This search looks for the number of layers at which the band gap of MoSe2 (R3m) equals 1.1 eV, with a tolerance of 0.1 eV. The calculations are done with WC in PySCF. The crystal structures were relaxed beforehand with PBE+D3(BJ). Calculations are available only at 1, 2, 3 and 5 layers.

Run one is made at 3 layers and gives 0.9 eV. The result lies below the target. To learn which way to move, a second run is made at 5 layers. It gives 0.7 eV.

As the previous step went in the wrong direction, the next run is made on the other side, at 2 layers. It gives 1.1 eV. This meets the tolerance. The search is complete.